At what biaxial strain in the (001) plane does the mean nearest-neighbour distance of W3MoSi7Ge (Cm) reach 2.5964 Å, within 0.0006 Å? We answer this with r2SCAN calculations in VASP. The settings open to us are limited to 0, +1.2, +2.4 and +3.6 %.

A first calculation at +3.6 % yields 2.5996 Å. The current value is too high. As stretching a crystal usually moves its atoms apart, +1.2 % is the sensible next step, and it gives 2.5915 Å. From the last two runs, a linear estimate gives roughly +2.7 %. The run at +2.4 %, the closest available, yields 2.5961 Å. That falls within the tolerance, which ends the search after three runs.